# Finding the share of As replaced by P at which B2SbAs (P-4m2) reaches a target lattice parameter a

The question is at which share of As replaced by P the lattice parameter a of B2SbAs (P-4m2) reaches 3.5381 Å, within 0.0070 Å. This can be answered with calculations using MACE-MPA-0 in MACE 0.3.16. Of all the settings one might want, only 0, 25, 50, 75 and 100 % can actually be computed.

Starting at 100 %, the calculation gives 3.4086 Å. The first run used a setting at one end of the range, and its value came out too low. That leaves only the settings on one side, so the next run uses 50 %. It gives 3.4825 Å. The change was in the right direction, only too small. Continuing to 25 % gives 3.5110 Å. The linear estimate from the last two runs is about 1 %. The nearest setting I can use is 0 %, and it gives 3.5410 Å. That is within tolerance of the target, so the search stops here.